### Screening of crystals that contain sulfur for a target density

The task is to find which of 11 crystals that contain sulfur has a density of 5.0 g/cm³, within 0.1 g/cm³. The density is calculated for one candidate at a time with PBEsol in the unnamed code.

The table below gives the mean atomic mass for each candidate.

| candidate | structure | mean atomic mass (u) |
|---|---|---|
| La4TeSO4 | Cmmm | 78 |
| Zn2Cd6Se5S3 | R3m | 81 |
| TaNbS5 | P2/m | 62 |
| TiZnCu2S4 | Pmn2_1 | 46 |
| CuS | NiAs type | 48 |
| Ti2S | P6_3/mmc | 43 |
| CaSO4 | Pmn2_1 | 23 |
| RbY2CuS4 | Cmcm | 57 |
| In2S3 | R-3c | 65 |
| W3MoS12 | P4 | 65 |
| Ba3SeS2 | P-3m1 | 93 |

The selection uses a trend from earlier results for crystals that contain sulfur: where the mean atomic mass is higher, the density is mostly higher.

Starting with CaSO4, the result is 3.0 g/cm³. Too low. Moving to a higher mean atomic mass, the next run is TaNbS5 (mean atomic mass 62 u), with a result of 4.3 g/cm³. The linear estimate is a mean atomic mass of about 83 u. Among the candidates not yet calculated, Zn2Cd6Se5S3 is closest with 81 u. It gives 6.6 g/cm³. Since the value is above the target, In2S3 is chosen next for its lower mean atomic mass of 65 u. It yields 4.9 g/cm³. This meets the target of 5.0 g/cm³, so the search ends with this crystal after four runs.